Selection of films that contain arsenic by electron affinity

This memo describes a search among 10 films that contain arsenic for one with an electron affinity of 4.549 eV, within 0.070 eV. Candidates are calculated one by one with HSEsol in VASP 6.6.1. Prior to these calculations, all structures were relaxed with r2SCAN.

Earlier calculations provide the band gap for each candidate. These values are given in the following table.

```
candidate          crystal structure    film  band gap (eV)
NaBeAs(11-20)               P6_3/mmc   7.6 Å          2.264
In3SbAsP(100)                   Imm2   8.9 Å          1.248
B3SbAs2(010)                    Imm2  15.7 Å          0.604
Ga2In2SbAs3(010)                  Cm   6.3 Å          0.775
RbPb2AsBr2(11-20)              P-6m2   4.3 Å          1.861
MgSiAs2(110)                   I-42d  10.5 Å          1.596
GaIn4As5(100)                    I-4  14.2 Å          1.300
GaIn2AsP2(010)                    Cc  12.3 Å          1.678
KSnAs(10-10)                  P6_3mc   3.6 Å          1.108
Al3As2P(11-20)                  P3m1   7.9 Å          1.913
```

Earlier results for films that contain arsenic show that those with a larger band gap mostly have a smaller electron affinity. This guides the choice of the next candidate.

1. For RbPb2AsBr2(11-20), the first candidate, the calculated electron affinity is 2.916 eV.
2. The result lies below the target, so B3SbAs2(010) is taken next because of its smaller band gap of 0.604 eV. It gives 4.583 eV.

The crystal sought has thus been found after two runs.